To find the crystal among 10 crystals of space group P4mm that contain nitrogen whose lattice parameter a is 4.08 Å, within 0.04 Å, the candidates were calculated one by one with SevenNet 0.13.0 at the SevenNet-l3i5 level.

Since the mean atomic mass is already available for every candidate, it is given in the following table.

| candidate | mean atomic mass (u) |
|---|---|
| BaTaNO2 | 72.86 |
| Nb2Cr2CN | 52.64 |
| Ba2VBiN4 | 73.83 |
| Ba2VPN4 | 51.58 |
| SrTaNO2 | 62.91 |
| HfTi3CN3 | 47.02 |
| Mn2Ni3Pd3N2 | 63.32 |
| ZrHf2TiN4 | 69.01 |
| CaTaNO2 | 53.41 |
| Ba2VAsN4 | 57.07 |

Previous results for crystals of space group P4mm that contain nitrogen reveal a tendency for a higher mean atomic mass to accompany a larger lattice parameter a, and the candidates were chosen with this in mind.

Starting with SrTaNO2, the lattice parameter a comes out as 4.02 Å.

Since the result is too low, I chose a crystal with a higher mean atomic mass next, namely Mn2Ni3Pd3N2 (63.32 u), and it gives 3.96 Å.

The value for Mn2Ni3Pd3N2 moved away from the target instead of toward it, so the mean atomic mass is not the whole story, and further candidates were tried. Because the last result is too low, ZrHf2TiN4 was taken next, as its mean atomic mass of 69.01 u is higher, and the calculation gives 3.18 Å.

Contrary to the rule of thumb, the result for ZrHf2TiN4 went away from the target, showing that the mean atomic mass is not all that counts, and so the search carries on. Since the result is too low, I chose a crystal with a higher mean atomic mass next, namely Ba2VBiN4 (73.83 u), and it gives 4.06 Å.

This value is sufficiently close to the target, so this crystal is the one the search was aiming for.